We calculate the mean nearest-neighbour distance of TiAl (P4/mmm) with r2SCAN in the unnamed plane-wave code at several values of the pressure, and stop when it reaches 2.7156 Å within 0.0060 Å. At present the workflow accepts just the settings 0, 5, 10, 15 and 20 GPa.

At 0 GPa, the first calculation yields 2.8111 Å.

The last run leaves the value too high. It is known that pressure usually brings the atoms closer together. Accordingly, the next run takes 10 GPa, giving 2.7453 Å.

A linear estimate from the last two runs puts the target near 14.5 GPa. We run the nearest available setting, 15 GPa, and get 2.7183 Å.

The result matches 2.7156 Å within the tolerance, and the search stops after three runs.